The Fermi velocity of NbN (NiAs type) as a function of biaxial strain in the (0001) plane

I now ask what biaxial strain in the (0001) plane brings the Fermi velocity of NbN (NiAs type) to 4.45 ×10⁵ m/s, allowing a tolerance of 0.02 ×10⁵ m/s. To find out, I carried out a series of PBE calculations in FLEUR. The available data are limited to the settings -0.8, 0, +0.8 and +1.6 %.

I started the search at 0 %, where the value comes out as 4.50 ×10⁵ m/s.

Being above the target, this result calls for a second run to establish the direction. At -0.8 % I obtain 4.42 ×10⁵ m/s.

No setting meets the tolerance. The target of 4.45 ×10⁵ m/s lies between the results for -0.8 % and 0 %, two neighbouring settings, but neither comes close enough. The nearer of the two is -0.8 %, with 4.42 ×10⁵ m/s, and a straight line between the two results reaches the target at about -0.50 %.